Question: at what share of In replaced by Cd does the lattice parameter a of In2AsP (P-4m2) reach 4.224 Å, within 0.002 Å? I answered this with PBEsol calculations in VASP. There are no runs outside 0, 6.25, 12.5 and 25 %, so intermediate settings cannot be checked.

First run, at 25 %: 4.186 Å. Too low at the extreme setting means the remaining settings are all on one side. The next run uses 12.5 % and returns 4.218 Å.

The change was in the right direction but too small. A run at 6.25 % gives 4.224 Å. The target was 4.224 Å, and this result is within the tolerance, which ends the search.

The full list of runs, in order of execution:

```
share replaced (%)  a (Å)
25                  4.186
12.5                4.218
6.25                4.224
```